## Search over biaxial strain in the (0001) plane for a target band gap of MgAl2C2 (P-3m1)

Calculations (PBE, ABINIT) are used to find at which biaxial strain in the (0001) plane the band gap of MgAl2C2 (P-3m1) equals 1.62 eV, to within 0.01 eV. No settings other than -1.2, 0, +1.2 and +2.4 % can be run.

At 0 %, 1.71 eV is obtained. The value is above the target. A second run at +2.4 % is made to find the direction and gives 1.61 eV.

The result lies within the tolerance of the target, so the search was ended after two runs. Interpolation between the runs puts the exact value of 1.62 eV at about +2.16 %.